Screening crystals that contain nitrogen by density of states near the Fermi level

To find which of 12 crystals that contain nitrogen reaches a density of states near the Fermi level of 0.41 states/eV per atom (within 0.03 states/eV per atom), I calculated candidates one after the other using v2-sregTM in VASP. Before these calculations, I relaxed the structures with r2SCAN. The table gives the mean atomic mass, known beforehand, for each candidate.

| candidate | structure | mean atomic mass (u) |
|---|---|---|
| Ti4AlSiN2 | P-6m2 | 34.3 |
| AlMo4SiN2 | P-6m2 | 58.4 |
| Zr4BN3 | Pm-3m | 52.2 |
| Ga3BSb3N | Cm | 74.9 |
| Zr2Ti2CN3 | R3m | 41.5 |
| MgSc2N | P6_3/mmc | 32.1 |
| AlB3As3N | P3m1 | 37.3 |
| CoN | zinc blende | 36.5 |
| In2AsN | R3m | 79.6 |
| Ga3BAs3N | Cm | 57.3 |
| In2PN | R3m | 68.7 |
| Nb4AlSiN2 | P-6m2 | 56.8 |

For crystals that contain nitrogen, previous results suggest that the mean atomic mass and the density of states near the Fermi level mostly move in opposite directions. Candidates with a higher mean atomic mass should therefore have a lower density of states near the Fermi level, and I chose on that basis.

1. I started with CoN, which gave 0.75 states/eV per atom.
2. With the result too high, Nb4AlSiN2 came next because of its higher mean atomic mass (56.8 u). It gave 0.39 states/eV per atom.

That puts it within the tolerance, so I stopped the search with this crystal.